Which pressure brings Pt6Si2Ge (P31m) to the set change in volume per atom

This search looks for the pressure that brings the change in volume per atom of Pt6Si2Ge (P31m) to −1.4 %, within 0.2 %, using PET-MAD-S 1.6 in UPET. Calculations are available at 2, 4, 6 and 8 GPa and at no other settings.

At 6 GPa the result is −3.7 %.

This falls short, and the right direction is not yet known. A second run at 2 GPa gives −1.3 %.

Target reached within the tolerance after two runs, so no further runs are needed.

Interpolated between runs, the point of exactly −1.4 % lies near 2.17 GPa.